An effective hole mass of 0.591 mₑ, within 0.030 mₑ, is sought among 12 crystals that contain selenium. Candidates are calculated one after another with LDA in SIESTA. The crystal structures had been relaxed with PBE+D3(BJ) before these calculations.

Earlier calculations provide the band gap of all candidates. They are collected in the table below.

```
candidate,band gap (eV)
Ga5InTe5Se (Cm),0.5
GaInSe2 (Pm),0.3
ZrHfSeS5 (Pm),0.6
SiSe2 (Ibam),1.5
WMo2SeS5 (P3m1),0.7
Sb4Se3SI4 (Pm),1.2
ZrHfSeS3 (P3m1),0.4
HfSnSe3S (P3m1),0.4
In2SeS (P-6m2),0.4
WMoSe2S2 (P3m1),0.7
Ga2SeS (P3m1),0.9
In4TeSeS2 (Cm),0.3
```

The search was guided by earlier results for crystals that contain selenium. In these, the effective hole mass is mostly larger where the band gap is larger.

The search starts with Sb4Se3SI4. The result is 0.897 mₑ.

This lies above the target. A smaller band gap is needed. WMo2SeS5 has 0.7 eV and gives 0.743 mₑ.

This is too high. A crystal with a smaller band gap is next. This is Ga5InTe5Se, with a band gap of 0.5 eV. It gives 0.290 mₑ.

A straight line through the two latest results points to a band gap near 0.6 eV. ZrHfSeS5 has a band gap of 0.6 eV, the closest among those left. The result is 0.593 mₑ.

This is the crystal that was looked for. No further crystals were checked.